**Volume per atom of W3MoS8 (Imm2) as a function of strain along [100] under uniaxial stress**

For W3MoS8 (Imm2), the volume per atom is to be brought to 16.844 Å³, within 0.030 Å³, by choice of strain along [100] under uniaxial stress. Each run is a calculation with PBE+D3(BJ) in VASP. Only the following settings are available for calculation: -4.5, -3, -1.5 and 0 %.

At 0 %, the first run yields 17.378 Å³. The current result is too high. It is known that stretching a crystal usually gives it more volume. The search therefore moves to -1.5 %, which yields 17.203 Å³. Fitting a straight line to the last two runs gives roughly -4.6 %. The closest setting is -4.5 %, where the value is 16.835 Å³. This meets the target 16.844 Å³ within the tolerance. The search ends, having taken three runs.